**Solution: choosing the thickness of a hydrogen-capped film with (11-20) faces that gives Si (P6_3/mmc) its wanted ionisation energy**

Sought is the thickness of a hydrogen-capped film with (11-20) faces that brings the ionisation energy of Si (P6_3/mmc) to 6.10 eV, to within 0.05 eV, as calculated with HSE06@PBE in GPAW. The crystal structures were relaxed beforehand with another method, PBEsol. At settings other than 3.8, 5.7, 7.7 and 9.6 Å, no runs are possible.

At 7.7 Å, the first run gives 5.29 eV. That is too low, and one run alone does not show which way to go, so a second run is made at 3.8 Å. It gives 6.09 eV. Since this lies within the tolerance of the target value, no further runs are needed.